# A screen of crystals that contain germanium by minimum direct gap

Which of 15 crystals that contain germanium has a minimum direct gap of 2.26 eV, within 0.10 eV? The minimum direct gap was calculated for one candidate at a time with WC in GPAW 26.7.0. All calculations start from structures relaxed with PBEsol.

The known mean atomic masses of the candidates are as follows.

| candidate | mean atomic mass (u) |
|---|---|
| Si7Ge9 (Pm) | 53 |
| SiGeO4 (C222_1) | 27 |
| Ge2SiN4 (P2_1/m) | 33 |
| HfGeO4 (R-3m) | 53 |
| CdGeO3 (R-3c) | 47 |
| LiGeBO4 (I-4) | 22 |
| Si2GeSnO8 (Imm2) | 31 |
| Si2Ge3SnN8 (Pm) | 36 |
| ZrSiGe2O8 (Cmmm) | 33 |
| SiGeO4 (P6_3) | 27 |
| Si3Ge2SnN8 (C2) | 33 |
| ZrTi2GeO8 (Cmm2) | 32 |
| Zr3GeO8 (I-42m) | 40 |
| SiGeS4 (I-4) | 38 |
| Ge2OF2 (P4_2/nmc) | 40 |

In earlier results for crystals that contain germanium, crystals with a higher mean atomic mass have mostly shown a smaller minimum direct gap. This observation is used to choose among the candidates.

The value obtained for Ge2SiN4, the starting candidate, is 2.96 eV. To lower the result, a candidate with a higher mean atomic mass is needed. Si2Ge3SnN8, at 36 u, gives 2.20 eV. The result falls within the tolerance, so this crystal is the one that was looked for, and the search ends after two runs.